### Setting the mean nearest-neighbour distance of Ba2CaTeO6 (Fm-3m): a search over pressure

Ba2CaTeO6 (Fm-3m): the pressure is sought at which the mean nearest-neighbour distance equals 2.1751 Å within 0.0030 Å. Runs use PET-OMat-S+D3(BJ) in UPET. Runs are available only at 0, 3, 6 and 12 GPa.

First run, at 0 GPa: 2.1888 Å. Pressure usually brings the atoms closer together. With the value too high, the next run uses 6 GPa and gives 2.1614 Å. A straight line through the last two runs reaches the target at about 3.0 GPa. The nearest available setting, 3 GPa, gives 2.1742 Å. The target is 2.1751 Å, and this result is within tolerance. The search ends after three runs.